Using PBEsol in GPAW, we looked for the strain along [010] under uniaxial stress at which the volume per atom of MnNi (Amm2) comes to 10.783 Å³, allowing a deviation of 0.008 Å³. The available runs are restricted to 0, +1, +2 and +3 %, and intermediate settings were not computed.

We started at 0 %, which gives 10.732 Å³. The value so far is too low, and since stretching a crystal usually gives it more volume, the next run moved to +2 %, which gave 10.839 Å³. A linear estimate from the last two runs points to about +1.0 %. We used +1 %, as near to this as possible, and found 10.787 Å³. That is close enough to the target, 10.783 Å³, and the search stops here after three runs.